Problem: for HfTaNb2N4 (P2/m), which pressure brings the lattice parameter c to 5.3991 Å within 0.0030 Å? Each trial is an SCAN calculation in VASP. Runs are possible only at 0, 2.5, 5 and 10 GPa.

We begin at 0 GPa and obtain 5.4273 Å.

Because pressure usually shortens the lattice parameters, a result that is too high calls for 5 GPa next. It gives 5.3977 Å. This lies within the tolerance, so the search ends after two runs.